At which biaxial strain in the (10-10) plane does the strain normal to the plane of Zn5CdSeS5 (P3m1) equal -0.7 %, within 0.1 %? The question is answered by PBE calculations in VASP. Runs are restricted to the settings -1.6, -0.8, +0.8 and +1.6 %.

A first calculation at +1.6 % gives a value of -1.3 %.

At this stage the result was too low. It is known that a crystal that is stretched in a plane usually gets thinner across it. Accordingly, the search moved to -0.8 %, where the calculated value was 0.7 %.

Drawing a straight line through the two latest results gives about +0.88 % for the target. The run is made at +0.8 %, the nearest available setting, and yields -0.7 %.

This satisfies the tolerance. In total the search comprised three runs.